Matching the volume per atom of HfTi2Pb3O9 (Cmmm) to a target by changing the pressure

This section finds the pressure that gives HfTi2Pb3O9 (Cmmm) a volume per atom of 13.01 Å³. The tolerance is 0.04 Å³. CHGNet 0.3.0 calculations in the chgnet package are used. Calculations can be done at 0, 3, 6 and 12 GPa only.

First run: 6 GPa, giving 12.79 Å³. So far the value is too low. We know that pressure lowers the volume per atom. The search therefore moves to 0 GPa and obtains 13.27 Å³.

A straight line through the last two runs reaches the target at about 3.2 GPa. The nearest available setting is 3 GPa. It gives 13.01 Å³. This value is within the tolerance of the target. The search took three runs in total.